I ask which of 14 crystals of space group P2_1/m has a maximum zone-centre phonon frequency without LO shift of 979 cm⁻¹, within 30 cm⁻¹, and calculate the maximum zone-centre phonon frequency without LO shift for one candidate at a time with MACE-MPA-0 in MACE 0.3.16.

I list the mean nearest-neighbour distance of each candidate as found in earlier calculations.

| candidate | mean nearest-neighbour distance (Å) |
|---|---|
| MnZnPd4 | 2.6294 |
| TiTaSi2 | 2.4708 |
| Nb2Cr2CN | 2.0293 |
| Ni3PdSiGe | 2.3641 |
| NaBiO2 | 2.1951 |
| CoRuB2 | 2.0430 |
| FeCoB2 | 1.9593 |
| WMoO6 | 1.8534 |
| Ti2NiPtSi2 | 2.4227 |
| BSbO3 | 1.5045 |
| Co2PdPt | 2.5819 |
| ZrHfPdP | 2.5757 |
| Hf2NiPtSi2 | 2.4998 |
| Zr2NiPtSi2 | 2.5159 |

In earlier results for crystals of space group P2_1/m, crystals with a larger mean nearest-neighbour distance mostly had a lower maximum zone-centre phonon frequency without LO shift. I rely on this when picking the next candidate. Beginning with Zr2NiPtSi2, I get 352 cm⁻¹. The result stays under the target, so the next candidate should have a smaller mean nearest-neighbour distance. For WMoO6, with 1.8534 Å, I get 981 cm⁻¹. This crystal meets the target of 979 cm⁻¹, so the search ends here.